We want to find the biaxial strain in the (100) plane at which ZrHfTiN3 (I4mm) has a mean nearest-neighbour distance of 2.2109 Å, give or take 0.0009 Å. To find it, we run SevenNet-l3i5 in SevenNet. The set of possible runs is limited to 0, +0.75, +1.5 and +2.25 %.

Starting at 0 %, the result is 2.1930 Å. The value so far is too low. We know that stretching a crystal usually moves its atoms apart, so the next setting should lie on the side that corrects this. That points to +0.75 %, which gives 2.2010 Å. If we draw a straight line through the last two runs, it reaches the target at about +1.68 %. The nearest setting we can use is +1.5 %, and that gives 2.2058 Å. A straight line through the last two results hits the target at roughly +2.30 %. The nearest setting to that is +2.25 %, which gives 2.2109 Å. That is within the tolerance, so the search ends here, after four runs.